The aim is a minimum direct gap of 3.816 eV for ZrO2 (fluorite), within 0.007 eV, by changing the pressure. Each setting was calculated with PBEsol, using ABINIT 10.8.3. Keep in mind that we can only run the calculations at 0, 2.5, 5, 7.5 and 10 GPa, so the answer has to be one of those settings.

The first run, at 10 GPa, gives 3.896 eV. Starting at an extreme setting has a useful consequence here: the value was too high, so every remaining candidate lies on the same side. The next run used 5 GPa and returned 3.834 eV. Drawing a straight line through the last two results puts the target at roughly 3.5 GPa. The closest setting I could use is 2.5 GPa, and it gives 3.801 eV. No setting hits the target. The results for 2.5 GPa and 5 GPa, which are neighbours in the range, bracket 3.816 eV, but neither is within the tolerance. The closer of the two is 2.5 GPa, at 3.801 eV. A straight line between them reaches 3.816 eV at about 3.6 GPa.